Finding a given minimum direct gap within crystals that contain zinc

The aim is to find, among 8 crystals that contain zinc, one with a minimum direct gap of 1.84 eV, within 0.09 eV. Candidates are calculated one by one with WC in Quantum ESPRESSO 7.5. Before these calculations, all structures had been relaxed with HSE06. The table lists the known mean atomic mass of each candidate.

<table>
<tr><th>candidate</th><th>structure</th><th>mean atomic mass (u)</th></tr>
<tr><td>ZnAlSbTe</td><td>R3m</td><td>85</td></tr>
<tr><td>TiZn2SnO6</td><td>R3</td><td>39</td></tr>
<tr><td>TiZn2PbO6</td><td>R3</td><td>48</td></tr>
<tr><td>ZnCuAgSiS4</td><td>I-4</td><td>49</td></tr>
<tr><td>TiZn2GeO6</td><td>R3</td><td>35</td></tr>
<tr><td>HfTiZn2O6</td><td>R3</td><td>45</td></tr>
<tr><td>Ba3ZnN2O</td><td>P4/mmm</td><td>74</td></tr>
<tr><td>ZrTiZn2O6</td><td>R3</td><td>37</td></tr>
</table>

Earlier results for crystals that contain zinc show that a higher mean atomic mass mostly goes with a smaller minimum direct gap. This guides the choice.

The first run, on TiZn2GeO6, yields 2.98 eV.

The value exceeds the target, which points to a higher mean atomic mass. ZnCuAgSiS4, with 49 u, gives 1.01 eV.

A linear estimate gives a mean atomic mass of about 43 u for the target. Among those left, HfTiZn2O6 with 45 u is closest, and its value is 3.27 eV.

A straight line through the last two results puts the target at a mean atomic mass of about 48 u. Of the remaining candidates, TiZn2PbO6 comes nearest, at 48 u, and gives 1.81 eV.

TiZn2PbO6 meets the target with 1.81 eV, after four runs.